The search covers 12 crystals of space group Pm and looks for a mean nearest-neighbour distance of 2.545 Å, allowing 0.020 Å. Candidates are calculated singly with PBE, using GPAW. For all candidates the mean atomic mass is known in advance, as the following table shows.

| candidate | mean atomic mass (u) |
|---|---|
| PdPt3Si2Ge2 | 111.6 |
| Ni2PdRuGe4 | 76.9 |
| Al2In2SbAs2P | 73.3 |
| Zr3CoRuWSi3 | 78.0 |
| Si5Ge2Sn | 50.5 |
| NiCuAg4Sn2 | 98.9 |
| ScGeSnSb3Te8 | 115.9 |
| In4Te2SeS | 103.2 |
| Zn2SnPb | 114.2 |
| ZrSi2Ge4Pb | 80.6 |
| Cs2K2Ag2BiSb | 111.3 |
| Ge4SeS3 | 58.2 |

Earlier results for crystals of space group Pm indicate that a higher mean atomic mass mostly goes with a larger mean nearest-neighbour distance, and the workflow uses this to choose among the candidates.

The search starts with Cs2K2Ag2BiSb, and the calculation gives 3.270 Å. With the last result too high, Si5Ge2Sn is chosen next for its lower mean atomic mass of 50.5 u. Its calculation gives 2.411 Å. The linear estimate from the last two results is a mean atomic mass of about 60.0 u. Among those left, Ge4SeS3 lies closest (58.2 u) and gives 2.555 Å. With this value the crystal meets the requirement, and no further candidates need to be calculated.